We seek the biaxial strain in the (11-20) plane that brings the band gap of LiO (P6_3/mmc) to 2.108 eV. The tolerance is 0.010 eV. Calculations use PBEsol in VASP. Calculations are available only at -3, -1.5, 0, +1.5 and +3 %.

Run one uses +3 % and gives 1.954 eV.

The search began at an end of the available settings. That result falls short of the target. The next candidate is 0 %, on the only side left. It yields 2.113 eV. At 0 %, the result is 2.113 eV. This is within the tolerance. The search needed two runs.